# ZnS (wurtzite): density against biaxial strain in the (0001) plane

The question is what biaxial strain in the (0001) plane brings the density of ZnS (wurtzite) to 4.191 g/cm³, give or take 0.009 g/cm³. It is settled by r2SCAN calculations in VASP 6.6.1. No setting other than -3, -2, -1 and 0 % can be run.

At −2 %, the first calculation gives 4.253 g/cm³. 0 % is tried next because the value so far is too high and stretching a crystal usually lowers its density. The result is 4.134 g/cm³. On a linear estimate the target lies at about −1.0 %. The nearest setting that can be used is −1 %. It gives 4.194 g/cm³. This lies close enough to the target of 4.191 g/cm³, and the search stops after three runs.